The volume per atom of CoNi2Pt3 (C2/m) depends on the biaxial strain in the (001) plane. Using PBEsol in VASP, we search for the setting that brings it to 13.12 Å³, within 0.02 Å³. Only the settings -1.5, -0.75, 0, +0.75 and +1.5 % can be used in the calculations.

At -0.75 %, the calculation yields 12.92 Å³.

Because the current value is too low and stretching a crystal usually gives it more volume, the setting is moved accordingly. The run at +0.75 % gives 13.13 Å³. With this value the target of 13.12 Å³ is met within the tolerance, and the search is finished.